Adjusting pressure to reach a target density in TiNiSi4 (Amm2)

Calculations at the r2SCAN level in VASP are used here to find at which pressure the density of TiNiSi4 (Amm2) equals 4.84 g/cm³, within 0.01 g/cm³. The available settings are 0, 2.5, 5 and 7.5 GPa, and runs at settings in between are not possible.

At 0 GPa, the first result is 4.58 g/cm³. So far the result is too low. It is known that pressure raises the density. Following this, the search moves to 5 GPa and obtains 4.76 g/cm³. Following a linear estimate from the last two results, the target lies near 7.2 GPa, so the next run is at 7.5 GPa. It gives 4.84 g/cm³. This lies within the tolerance, so the search ends here.